Among 8 films with (110) faces that contain iridium, one with a surface energy of 3.3 J/m² is sought. The tolerance is 0.1 J/m². Candidates are calculated one after another with PBEsol in GPAW 26.7.0.

The table shows the mean nearest-neighbour distance for each candidate. These values were obtained in earlier calculations.

```
candidate      crystal structure    film  mean nearest-neighbour distance (Å)
CuIr(110)                 P4/mmm  15.0 Å                                 2.60
AlGaIrRu(110)               P4mm   4.2 Å                                 2.54
AlIr(110)              CsCl type  10.6 Å                                 2.54
IrO2(110)                   Pa-3   3.4 Å                                 1.88
LiGa2Ir(110)             Heusler   8.5 Å                                 2.56
IrRu(110)                 P4/mmm   9.5 Å                                 2.62
LiBeCuIr(110)              F-43m   9.8 Å                                 2.33
Ta2NbIr(110)             Heusler   9.0 Å                                 2.69
```

Among films with (110) faces that contain iridium, a larger mean nearest-neighbour distance mostly goes with a higher surface energy. The search uses this to pick candidates. A first calculation for LiGa2Ir(110) yields a surface energy of 1.2 J/m². This result is too low. A crystal with a larger mean nearest-neighbour distance is therefore next. This is IrRu(110), with a mean nearest-neighbour distance of 2.62 Å. It gives 3.5 J/m². A linear estimate from the last two results gives a mean nearest-neighbour distance of about 2.61 Å. The closest remaining candidate is CuIr(110), with 2.60 Å. Its result is 2.5 J/m². This search found no crystal that meets the target of 3.3 J/m². After three runs, the expected mean nearest-neighbour distance lies between 2.60 Å and 2.62 Å. None of the candidates not yet tried has a value there. The closest result came from IrRu(110), at 3.5 J/m².